We now use tblite and GFN1-xTB to find out at what strain along [010] under uniaxial stress the transverse strain of AlGa4As5 (Cm) comes to 0.30 %, allowing a tolerance of 0.05 %. Only the following settings are available for the runs: -2, -1, +1 and +2 %.

Starting at -2 %, we obtain 0.55 %.

With the value currently too high, we can use the fact that a crystal that is stretched in one direction usually shrinks across it. This points us to +1 %, which gives -0.26 %.

The last two runs define a straight line, which crosses the target near -1.1 %. The closest setting on offer is -1 %. It gives 0.28 %.

The result is close enough to the target value of 0.30 %, so no further runs are needed.